This search looks for the shear strain between [0001] and [1-100] that gives Au5Sn (R32) a mean nearest-neighbour distance of 2.866 Å. The tolerance is 0.001 Å. Each run uses PBEsol in VASP. Only 0, +1.5, +3 and +4.5 % can be used. Other settings are not available for runs.

At 0 %, the first calculation gives 2.895 Å. Run one sat at the edge of the available settings. It came out too high. The remaining candidates all lie on one side. Next is +3 %. Its value is 2.878 Å.

A straight line through the last two runs reaches the target at about +5.1 %. The nearest available setting is +4.5 %. It gives 2.866 Å. The target is met. The search ends here, after three runs.